Value of biaxial strain in the (001) plane giving a required mean nearest-neighbour distance for BaBiO3 (C2/m)

Runs with SevenNet-0 in SevenNet 0.13.0 determine at which biaxial strain in the (001) plane the mean nearest-neighbour distance of BaBiO3 (C2/m) comes to 2.3059 Å, within 0.0005 Å. The available settings are limited to 0, +0.5, +1 and +1.5 %.

The search starts at 0 %, with a result of 2.3028 Å. The current value is too low. It is known that stretching a crystal usually moves its atoms apart. The next setting is therefore +0.5 %, giving 2.3056 Å. This meets the target within the tolerance. The search ends after two runs.